# A wanted electron affinity among films with (010) faces

Question: which of 8 films with (010) faces reaches an electron affinity of 3.206 eV, within 0.070 eV? Candidates are taken one by one and calculated with rev-vdW-DF2 in CP2K.

For each candidate, the band gap is already available from earlier work. The table lists them.

\begin{tabular}{lrrr}
\hline
candidate & crystal structure & film & band gap (eV) \\
\hline
Ru2Te3S(010) & – & 13 Å, S at the surface & 0.2 \\
Si3Ge(010) & Imm2 & 12.8 Å, H-capped & 0.8 \\
YIn2N3(010) & Immm & 7.2 Å & 0.2 \\
YSc3Al2In3N9(010) & – & 7 Å, Al at the surface & 0.7 \\
Lu2YSc3In3N9(010) & – & 7 Å, Lu at the surface & 1.0 \\
YSc3Ga2In3N9(010) & – & 7 Å, Ga at the surface & 0.3 \\
Ru2Te3Se(010) & – & 13 Å, Se at the surface & 0.2 \\
YScInN3(010) & – & 7 Å, Y at the surface & 1.2 \\
\hline
\end{tabular}

Among films with (010) faces, a larger band gap has mostly gone with a smaller electron affinity in earlier results. The search uses this to pick candidates.

First calculated: Ru2Te3Se(010), giving 4.910 eV. Since the value lies above the target, we take YScInN3(010), whose band gap is larger at 1.2 eV. Its result is 3.002 eV. Through the last two results a straight line suggests a band gap near 1.1 eV. Lu2YSc3In3N9(010), at 1.0 eV, is the nearest of the remaining candidates and gives 3.181 eV. Since this lies within the tolerance, the search ends with this crystal.